At what pressure does TiWN2 (R-3m) arrive at a mean nearest-neighbour distance of 2.1054 Å, give or take 0.0006 Å? The search below answers this with PBEsol calculations in Quantum ESPRESSO. Runs are available at 0, 1.5, 3 and 6 GPa and at no other settings.

To begin with, a run at 3 GPa gives 2.1037 Å. So far the result is too low. Physics offers a guide here: pressure usually brings the atoms closer together. Following that hint, the next run uses 0 GPa and yields 2.1099 Å. A straight line through the last two runs reaches the target at about 2.2 GPa. The nearest available setting is 1.5 GPa, which gives 2.1068 Å. The search closes without a match. The target of 2.1054 Å lies between the results for 1.5 GPa and 3 GPa, two adjacent settings, but both miss by more than the tolerance allows. Of the pair, 1.5 GPa comes nearest with 2.1068 Å. Interpolating linearly between them puts the target at about 2.2 GPa.